### Choice of a crystal among crystals of space group C2/m by effective hole mass

Of 9 crystals of space group C2/m, one is sought whose effective hole mass comes to 0.62 mₑ, within 0.01 mₑ. Each candidate is calculated in turn with mBJ in VASP. Relaxation of the crystal structures was done first, with r2SCAN. The table gives the band gap of the candidates, known from earlier calculations.

| candidate | band gap (eV) |
|---|---|
| NbNO | 2.23 |
| ScTaPb2O6 | 3.43 |
| Zn2Pb3Te4Se | 0.77 |
| Y6Sc4GaInN12 | 1.43 |
| Y3Al4N7 | 2.08 |
| Sc3AlIn2N6 | 2.24 |
| La2Sc8AlInN12 | 1.58 |
| Y2Sc2AlN5 | 1.23 |
| Ca6Si2SO | 1.03 |

Earlier results for crystals of space group C2/m show that those with a larger band gap mostly have a larger effective hole mass. This guides the choice among the candidates.

The search starts with ScTaPb2O6, which gives 0.82 mₑ. The result is too high. A crystal with a smaller band gap follows, Sc3AlIn2N6 at 2.24 eV, and gives 0.75 mₑ. Too high, so the search moves to a smaller band gap. The choice is La2Sc8AlInN12, with 1.58 eV, which gives 0.62 mₑ. This is the crystal that was looked for, and the search stops here.